Search over share of Al replaced by Ga for a target lattice parameter c of TiAl3O6 (R3)

The aim is a lattice parameter c of 13.4009 Å for TiAl3O6 (R3), within 0.0300 Å, and the share of Al replaced by Ga needed for it is determined by calculation (MACE-MPA-0, MACE 0.3.16). The choice of setting is confined to 0, 33.3, 66.7 and 100 %, as runs cannot be performed anywhere else.

A first run was made at 0 %, giving 13.2321 Å. As the value from the first run, made at the edge of the available settings, was too low, only settings on one side are left to be considered. The run with 66.7 % gives 13.6257 Å. According to a straight line through the last two points, the target lies at about 29 %. A run at the nearest setting, 33.3 %, yielded 13.3812 Å. The tolerance is met, so the search is ended here.